Using VASP 6.6.1 and PBEsol, we look for the pressure at which the calculated lattice parameter b of ZrHfNb2Si4 (Pmmm) equals 4.6007 Å, allowing a deviation of 0.0070 Å. For this task, the runs have been set up at 0, 3, 6 and 9 GPa and at no other settings.

A first run at 0 GPa gives a value of 4.6560 Å. Our current result is too high, and we know that pressure usually shortens the lattice parameters. This tells us which side of the range to search, and the next run, with 3 GPa, gives 4.6017 Å. This meets the target of 4.6007 Å within the tolerance, and the search is complete.